### Finding a crystal with a given minimum direct gap among crystals of space group Cmcm

The question was which of 16 crystals of space group Cmcm reaches a minimum direct gap of 7.941 eV within 0.100 eV, and we answered it by calculating one candidate at a time with PBEsol in GPAW 26.7.0. The geometries used here come from earlier relaxations with PBE. For each candidate the mean atomic mass was known beforehand, as the table shows.

| candidate | mean atomic mass (u) |
|---|---|
| NaTaO3 | 50 |
| CaBi2O4 | 75 |
| WO3 | 58 |
| CsAu2I3 | 151 |
| AlCl3 | 33 |
| CuBiSCl2 | 75 |
| LiTaO3 | 47 |
| RbAuSe | 120 |
| KZrCuS3 | 48 |
| KZrAgS3 | 56 |
| LiNbO3 | 30 |
| MgTi2O5 | 25 |
| TlPbI3 | 158 |
| CsAu2Br3 | 128 |
| NaBF4 | 18 |
| KTaO3 | 54 |

In earlier results for crystals of space group Cmcm, the minimum direct gap was mostly smaller where the mean atomic mass was higher. The search uses this as a guide.

1. The search began with LiNbO3, with a result of 3.357 eV.
2. Since the result is too low, we chose NaBF4, whose mean atomic mass is lower at 18 u, and obtained 7.995 eV.

The target, 7.941 eV, is thus matched within the tolerance, and the search ends with this crystal after two runs.